Matching a chosen elastic constant C13 within crystals of space group I-4m2

Which of 10 crystals of space group I-4m2 has an elastic constant C13 of 102 GPa, to within 4 GPa? The elastic constant C13 is calculated with SevenNet-0 in SevenNet, one candidate at a time.

The volume per atom of every candidate is already known from earlier calculations. The values are these.

| candidate | volume per atom (Å³) |
|---|---|
| HfCoNiSi2 | 13.52 |
| AlGa2P3 | 20.89 |
| ScAl2N3 | 11.88 |
| Al3As2P | 22.55 |
| La2Ti3MnO10 | 12.94 |
| In5As2P3 | 27.49 |
| Zr2SiGeO8 | 11.78 |
| TiNbAl2 | 16.74 |
| ZrVRuSi2 | 15.33 |
| AlGa2PN2 | 14.19 |

Earlier results for crystals of space group I-4m2 show that those with a larger volume per atom mostly have a lower elastic constant C13. This guides the choice here, though the rule is drawn from crystals of space group I-4m2 only.

For ScAl2N3, the first candidate, the elastic constant C13 is 160 GPa. Since the value is too high, TiNbAl2 is chosen for its larger volume per atom of 16.74 Å³. Its result is 102 GPa. The crystal matches the target of 102 GPa, so no further crystals need checking.